A step-by-step screen of crystals that contain silicon for a wanted minimum direct gap

In this example we have 13 crystals that contain silicon and want to find one whose minimum direct gap is 3.4 eV, within 0.2 eV. The minimum direct gap is calculated for one candidate at a time, using HSE06 in the unnamed code. It is important to know that the atomic positions and cell shapes came from an earlier relaxation with r2SCAN. Before calculating anything, we collect the known mean atomic mass of every candidate in a table.

| candidate | structure | mean atomic mass (u) |
|---|---|---|
| SiO2 | P3_221 | 20 |
| Zr2SiGeO8 | I-4m2 | 34 |
| SiGeSn2O8 | Cmmm | 39 |
| MgSiN2 | P-6m2 | 20 |
| Hf2SiN4 | P-3m1 | 63 |
| GaCuSiO4 | Cc | 32 |
| SiGe3 | P3m1 | 61 |
| Ba2SiGeO6 | Fm-3m | 47 |
| Si7Sn | R3m | 39 |
| Mg2SiGeO6 | C2/m | 25 |
| Cd2SiSnO6 | R3 | 47 |
| HfSiSn2O8 | Cmmm | 48 |
| Si3Ge11 | R3m | 63 |

Earlier work on crystals that contain silicon shows a trend that helps here, since a higher mean atomic mass tends to come with a smaller minimum direct gap. Following this trend, we can pick the next candidate more sensibly.

1. To get started, we calculate Mg2SiGeO6 and obtain 5.7 eV.
2. Since the result is too high, the next candidate should have a higher mean atomic mass. SiGeSn2O8, at 39 u, gives 3.5 eV.

Since this result falls within the tolerance, we have found the crystal that matches 3.4 eV, after two runs.